Using Tersoff in LAMMPS 22 Jul 2025, candidates from 11 crystals that contain silicon are calculated in turn to find a mean nearest-neighbour distance of 2.169 Å, within 0.002 Å. Each candidate is listed with its mean atomic mass, which is already known.

```
candidate       mean atomic mass (u)
Si5Ge9 (R3m)                      57
Si9Ge5 (C2)                       44
Si5Ge3 (P3m1)                     45
SiGe3 (P-3m1)                     61
Si3Ge (Cmcm)                      39
Si3Ge2 (R-3m)                     46
Si11Ge (P-4m2)                    32
Si9C (Cm)                         26
Si3Ge5 (Pm)                       56
SiGe (R3)                         50
SiGe (Pm)                         50
```

Guide for the choice: in earlier results for crystals that contain silicon, mean atomic mass and mean nearest-neighbour distance mostly rise together, a higher mean atomic mass with a larger mean nearest-neighbour distance. The search begins with SiGe (Pm), whose mean nearest-neighbour distance is 2.381 Å. The value lies above the target. A lower mean atomic mass is called for, and Si9C, at 26 u, gives 2.168 Å. The search ends here, with this crystal as the answer.